## Density of CsPH2O4 (P2_1) as a function of biaxial strain in the (001) plane

Using PBE+D3(BJ) in CP2K, runs at several settings of the biaxial strain in the (001) plane are made until the density of CsPH2O4 (P2_1) lies within 0.01 g/cm³ of 3.22 g/cm³. Calculations are available only at -2.4, -1.6, -0.8 and 0 %.

The search begins at 0 %, with a result of 3.19 g/cm³. Given that stretching a crystal usually lowers its density and that the present value is too low, the next run uses -0.8 %. Its result is 3.23 g/cm³. This run is within the tolerance, and the search concludes after two runs.